The question here is which of 9 crystals of space group P2_1/m that contain oxygen has a maximum zone-centre phonon frequency without LO shift of 2962.7 cm⁻¹, within 10.0 cm⁻¹. The maximum zone-centre phonon frequency without LO shift is calculated for one candidate at a time with r2SCAN in the unnamed code. Each candidate's mean nearest-neighbour distance has been calculated before, and the table below summarizes these results.

```
candidate,mean nearest-neighbour distance (Å)
CsPH2O4,1.47
PbTiO3,1.92
TiSnO3,1.89
Lu2Si2O7,1.72
Sc2Si2O7,1.69
Zr2N2O,2.08
BaTiO3,1.98
La2Si2O7,1.76
Y2Si2O7,1.72
```

The choice is guided by earlier results for crystals of space group P2_1/m that contain oxygen, where the maximum zone-centre phonon frequency without LO shift is mostly lower when the mean nearest-neighbour distance is larger. Starting the search, Zr2N2O is calculated first and gives 683.3 cm⁻¹. Since the result lies below the target, a crystal with a smaller mean nearest-neighbour distance is taken next: CsPH2O4, at 1.47 Å, which gives 2955.8 cm⁻¹. At 2955.8 cm⁻¹, the value for CsPH2O4 satisfies the target of 2962.7 cm⁻¹, so the search stops here after two runs.